At which pressure does the Young's modulus of ZnO (rock salt) come to 198 GPa, to within 2 GPa? This question is addressed through PBEsol calculations carried out in Quantum ESPRESSO 7.5. It should be noted that results can be obtained only at 0, 3, 6 and 12 GPa.

The initial run was made at 0 GPa and produced 186 GPa. The starting setting was the most extreme one available. Its value fell short of the target. Settings on the far side do not exist, so the search moved the other way. With 6 GPa, the value is 208 GPa. A straight line through the last two runs reaches the target at about 3.3 GPa. The nearest available setting is 3 GPa, which gave 197 GPa. This lies within the tolerance of the target, and the search is concluded after three runs.